## Which biaxial strain in its plane gives PtSeS (single layer) the band gap we want

Using HSE06@PBE in GPAW, we look for the biaxial strain in its plane at which PtSeS (single layer) reaches a band gap of 1.73 eV, allowing 0.03 eV either way. We relaxed the structures with PBEsol first and then ran the calculations on them. Only a fixed set of settings is available for runs, namely 0, +1.2, +2.4 and +4.8 %.

We start at 0 % and get 2.26 eV. With the first run at one end of the range and its value too high, the remaining choices all lie on one side. Running +2.4 % gives 2.03 eV. A linear estimate based on the last two runs lands at about +5.5 %. The run at the nearest setting, +4.8 %, gives 1.75 eV. This falls inside the tolerance, so the search is finished.